The search covers 13 crystals that contain phosphorus, with the goal of a shear modulus of 71 GPa to within 2 GPa. Candidates are calculated one by one with MACE-MPA-0 as implemented in MACE. The following table summarizes the mean nearest-neighbour distance of the candidates, as obtained in earlier calculations.

| candidate | mean nearest-neighbour distance (Å) |
|---|---|
| Al2PN (Ima2) | 2.03 |
| Li4Zn4As3P (P-43m) | 2.54 |
| Na6SbPS8 (P-4) | 2.48 |
| Ga3In3AsP5 (Cm) | 2.46 |
| Al4PN3 (P-43m) | 1.99 |
| AlP3O9 (Cc) | 1.55 |
| Al3As2P (Cmc2_1) | 2.41 |
| In6Sb2P3N (P3m1) | 2.53 |
| AlP (WC type) | 2.54 |
| Ga3SbPN (Cm) | 2.17 |
| AlB2PN2 (I-4m2) | 1.75 |
| AlGa2P3 (P3m1) | 2.38 |
| AlGa4InP6 (P3m1) | 2.41 |

In earlier results for crystals that contain phosphorus, those with a larger mean nearest-neighbour distance mostly had a lower shear modulus. The search relies on this trend when choosing candidates. The first candidate is Al3As2P, whose shear modulus comes out as 36 GPa. This is too low, so the next candidate should have a smaller mean nearest-neighbour distance: Al4PN3, with 1.99 Å. It gives 71 GPa. That result is within the tolerance, so this is the crystal that was sought.